Calculations with Stillinger-Weber in LAMMPS were performed for one candidate at a time, to identify which of 12 crystals that contain mercury has a longitudinal speed of sound of 3.8 km/s within 0.1 km/s. The candidates and their known values of mean atomic mass are given in the table below.

<table>
<tr><th>candidate</th><th>mean atomic mass (u)</th></tr>
<tr><td>Zn5HgTe3Se3 (P3m1)</td><td>95.6</td></tr>
<tr><td>Hg6SeS5 (P-4m2)</td><td>120.2</td></tr>
<tr><td>CdHgSeS (P3m1)</td><td>106.0</td></tr>
<tr><td>Cd4HgTe5 (R3m)</td><td>128.8</td></tr>
<tr><td>Hg3Se2S (I-4m2)</td><td>132.0</td></tr>
<tr><td>ZnCd2HgS4 (P3m1)</td><td>77.4</td></tr>
<tr><td>Cd5Hg3Te6SeS (P1)</td><td>127.5</td></tr>
<tr><td>Hg4TeSeS2 (Amm2)</td><td>134.1</td></tr>
<tr><td>Zn3CdHg2S6 (P1)</td><td>75.2</td></tr>
<tr><td>Hg6SeS5 (P3m1)</td><td>120.2</td></tr>
<tr><td>ZnCdHg2Te4 (Pmm2)</td><td>136.2</td></tr>
<tr><td>Zn4HgS5 (R3m)</td><td>62.2</td></tr>
</table>

Earlier results for crystals that contain mercury show that those with a higher mean atomic mass mostly have a lower longitudinal speed of sound. This trend guided the choice of candidates. First, Hg4TeSeS2 was calculated. The result is 3.2 km/s. Too low. Moving to a lower mean atomic mass, the next candidate is CdHgSeS (106.0 u), which yields 3.8 km/s. The result matches the target of 3.8 km/s within the tolerance, so this is the crystal sought.